# Worked exercise: setting the lattice parameter a of HfSeS (single layer) through the share of Hf replaced by Re

Task: find the share of Hf replaced by Re that gave HfSeS (single layer) a lattice parameter a of 3.326 Å, to within 0.030 Å. The calculations were done with PBEsol in GPAW. Runs could be carried out only at 0, 33.3, 66.7 and 100 %, so the search was restricted to these settings.

A first run was made at 100 %. It gave 3.075 Å.

With the first run at the end of the available range and its result too low, every remaining candidate lay on one side. We took 66.7 % next and obtained 3.259 Å.

The direction was right, though the step was too small. A run at 33.3 %, further along, gave 3.401 Å.

No setting met the target. The results for 33.3 % and 66.7 %, two neighbouring settings, bracketed 3.326 Å, but both lay outside the tolerance. The nearest was 66.7 % at 3.259 Å, and linear interpolation between them put the target at roughly 51 %.